Using the unnamed code with PBEsol, the longitudinal speed of sound was computed candidate by candidate to find which of 8 crystals that contain silicon comes to 7.54 km/s within 0.09 km/s.

Earlier calculations provide the volume per atom of each candidate, as given in the table below.

| candidate | structure | volume per atom (Å³) |
|---|---|---|
| SiGeSn2O8 | C2 | 16.07 |
| ZrHfTa2Si2 | Fmm2 | 16.94 |
| NbWSiC | P3m1 | 12.99 |
| CrSi2 | I4/mmm | 11.61 |
| Si3Ge2SnC2 | P3m1 | 16.79 |
| TaWSi2Ge2 | P4/mmm | 14.57 |
| Si5Ge7Sn2 | Imm2 | 23.09 |
| WMoSi4 | Cmmm | 13.32 |

Earlier results for crystals that contain silicon show that those with a larger volume per atom mostly have a lower longitudinal speed of sound. This trend guided the choice of candidates.

The first candidate is ZrHfTa2Si2, with a calculated longitudinal speed of sound of 5.52 km/s.

Since the value is below the target, the next choice is NbWSiC, whose volume per atom is smaller at 12.99 Å³. The result is 6.16 km/s.

Since the value falls short, a candidate with a smaller volume per atom comes next. That is CrSi2 (11.61 Å³), which gives 9.36 km/s.

At the end of the search, no candidate matched. The results so far, combined with the rule that guided the selection, narrow the expected volume per atom to values between 11.61 Å³ and 12.99 Å³. No candidate left untried falls within these bounds. The closest result, 6.16 km/s, was obtained for NbWSiC over three runs in total.